## Which of the crystals of space group I4/mmm reaches the target linear thermal expansion coefficient at 300 K

Among 13 crystals of space group I4/mmm, we look for a linear thermal expansion coefficient at 300 K of 15.93 ×10⁻⁶/K, within 0.50 ×10⁻⁶/K, and run PET-OMAD-S in UPET 0.3.1 on one candidate at a time. Earlier calculations give the Debye temperature of each candidate, as the table lists.

| candidate | elastic Debye temperature (K) |
|---|---|
| YAu2 | 222.87 |
| LaRu2As2 | 324.12 |
| SrFe2P2 | 425.67 |
| SrAu2Si2 | 268.38 |
| LaNi2B2C | 405.17 |
| BaZn2Si2 | 350.29 |
| YNi2B2C | 567.35 |
| BaFe2As2 | 297.37 |
| Ti4Al3Cu | 461.43 |
| WMo2 | 370.77 |
| HfTa2C3 | 501.11 |
| CaRh2P2 | 450.37 |
| Sc3GaN4 | 804.72 |

The choice follows a trend in earlier results for crystals of space group I4/mmm: a higher Debye temperature usually comes with a smaller linear thermal expansion coefficient at 300 K. We begin with SrFe2P2, which gives 11.12 ×10⁻⁶/K. Since the value lies below the target, we choose a lower Debye temperature and calculate SrAu2Si2 (268.38 K), which gives 16.52 ×10⁻⁶/K. A linear estimate from the last two results suggests a Debye temperature of about 285.57 K. Among those left, BaFe2As2 is nearest, at 297.37 K. Its result is 16.19 ×10⁻⁶/K. With this result the search finds its crystal and stops after three runs.